## How to set the strain along [100] under uniaxial stress so that SiO2 (rutile) reaches a chosen band gap

We want the strain along [100] under uniaxial stress at which SiO2 (rutile) has a band gap of 5.007 eV, give or take 0.008 eV. The runs below use PBE in Quantum ESPRESSO 7.5. Only the following settings are available for the runs: -1.6, -0.8, 0, +0.8 and +1.6 %.

The first run, at 0 %, gives 5.075 eV. Too high, but a single run doesn't show the trend. A second run at +0.8 % gives 5.039 eV. The linear estimate through the last two runs is about +1.51 %. Running the nearest setting, +1.6 %, gives 5.009 eV. That is within the tolerance, so the search stops here.